Here the candidates are 15 crystals of four elements, and the target is an elastic constant C11 of 190.5 GPa within 5.0 GPa. We compute it with PBE+D3(BJ) in VASP for one crystal at a time. The table below lists the mean nearest-neighbour distance for each candidate, taken from earlier calculations.

```
candidate    structure  mean nearest-neighbour distance (Å)
ZrHf3P4I4         P3m1                               2.6764
Al4TeSeS2         P3m1                               2.4385
BiPTe2Se           R3m                               2.8655
CeZrS2O2           R3m                               2.3622
Ga3InTe2Se2       P3m1                               2.5796
W2Mo2TeS7         P3m1                               2.4324
HfPtSe3S          P3m1                               2.5478
Bi2IBrO2          P4mm                               2.6556
TaMoSe2S2        P-6m2                               2.4965
Ga3InSeS3         P3m1                               2.4256
BiAsTe2S           R3m                               2.8712
ScAsTe2Se          R3m                               2.7774
InBSbN           P-6m2                               2.1116
Zr3HfP4I4         P3m1                               2.6823
CaMgHN          I4_1md                               2.1978
```

Previous results for crystals of four elements indicate that the elastic constant C11 is mostly lower when the mean nearest-neighbour distance is larger. That helps us choose among the candidates.

1. Starting with BiAsTe2S, we find an elastic constant C11 of 94.8 GPa.
2. With the value too low, the next choice is TaMoSe2S2, which has a smaller mean nearest-neighbour distance of 2.4965 Å and gives 192.3 GPa.

So this is the crystal we were looking for.